Calculations with r2SCAN in GPAW 26.7.0 are used to find the strain along [001] under uniaxial stress that gives NaSr2SiI (P4mm) a density of 2.698 g/cm³, with a tolerance of 0.005 g/cm³. Runs are available at -2, -1, 0, +1 and +2 % and at no intermediate or further settings.

Starting at +1 %, the calculated value is 2.674 g/cm³. It is known that stretching a crystal usually lowers its density. With the current value too low, this points to -1 % as the next setting. The run gave 2.724 g/cm³. A linear estimate from the last two results gives about 0.0 %. The closest setting that can be used is 0 %, and it gives 2.699 g/cm³. This meets the target within the tolerance. The search stops here, with three runs made in total.